At which strain along [100] under uniaxial stress does the volume per atom of AuO2 (Cmcm) come to 13.945 Å³, within 0.003 Å³? This is determined with PBE+D3(BJ) in VASP. No settings other than -1.6, -0.8, 0, +0.8 and +1.6 % were considered in the runs.

The first calculation, at +1.6 %, results in 13.861 Å³. The first run was made at the extreme setting and gave a value that is too low, so only settings on one side remain. The next run, at +0.8 %, gives 13.897 Å³. A straight line through the last two runs reaches the target at about -0.27 %. The nearest available setting, 0 %, gives 13.917 Å³.

A linear estimate from the last two runs places the target at about -1.12 %, so the nearest available setting, -0.8 %, is used. It gives 13.938 Å³. The direction was correct, though the target was not yet reached. At -1.6 %, further along, 13.946 Å³ is obtained. With this, the tolerance is satisfied. In total, five runs were made. For exactly 13.945 Å³, interpolation between the runs suggests a setting of about -1.500 %.

Each run described above is listed in the table, in order of execution.

```
strain (%)	volume per atom (Å³)
1.6	13.861
0.8	13.897
0	13.917
-0.8	13.938
-1.6	13.946
```